Using PBEsol in VASP, we calculate the linear thermal expansion coefficient at 300 K of 14 crystals that contain scandium in sequence until one reaches 8.99 ×10⁻⁶/K within 0.30 ×10⁻⁶/K.

The candidates and their formation energy, as obtained in earlier calculations, are:

| candidate | formation energy (eV/atom) |
|---|---|
| ScInPd2 (Heusler) | −0.8507 |
| ScPtSb (half-Heusler) | −1.1911 |
| ScGaN2 (Cm) | −1.0905 |
| ScAlInN3 (P3m1) | −1.0070 |
| LaSc3P4 (Pm-3m) | −1.3951 |
| Sc2AlInN4 (R-3m) | −1.2627 |
| MgScAg2 (Heusler) | −0.3015 |
| Sc3PbC (Pm-3m) | −0.7508 |
| Y2ScGaN4 (R-3m) | −1.4374 |
| ScGa3 (Cu3Au type) | −0.5523 |
| ScInAu2 (Heusler) | −0.6648 |
| ScCd (CsCl type) | −0.3291 |
| YSc3Sb4 (Pm-3m) | −1.0067 |
| Sc4CuRu3 (Im-3m) | −0.4815 |

Prior data on crystals that contain scandium link a higher formation energy with a larger linear thermal expansion coefficient at 300 K in most cases. This relation directs the search. For YSc3Sb4, the first candidate, the linear thermal expansion coefficient at 300 K comes out as 11.11 ×10⁻⁶/K. The value is too high. Next comes Sc2AlInN4, with a lower formation energy of −1.2627 eV/atom, giving 8.80 ×10⁻⁶/K. This crystal meets the target of 8.99 ×10⁻⁶/K within the tolerance, so the search stops here.